Which biaxial strain in the (0001) plane brings the mean nearest-neighbour distance of MoN (WC type) to 2.190 Å, within 0.001 Å? Calculations with rSCAN, carried out in VASP 6.6.1, settle this. The available runs are limited to 0, +0.8, +1.6 and +2.4 %.

Starting at 0 %, we obtain 2.179 Å. The value so far is too low. It is known that stretching a crystal usually moves its atoms apart. The next setting is therefore +1.6 %, on the side this points to. It gives 2.190 Å. With this result the target is met within the tolerance. In total the search took two runs.